## Finding the strain along [111] under uniaxial stress that gives MgO (rock salt) a target mean nearest-neighbour distance

At which strain along [111] under uniaxial stress does the mean nearest-neighbour distance of MgO (rock salt) come to 2.074 Å, within 0.001 Å? Calculations with LDA in VASP answer the question. Runs exist only at the following settings: -2.4, -1.6, -0.8 and 0 %.

We start at 0 % and obtain 2.081 Å.

Because the value is too high and stretching a crystal usually moves its atoms apart, the search chooses -1.6 % next. That run returns 2.074 Å. The target, 2.074 Å, is reached within the tolerance, and the search stops.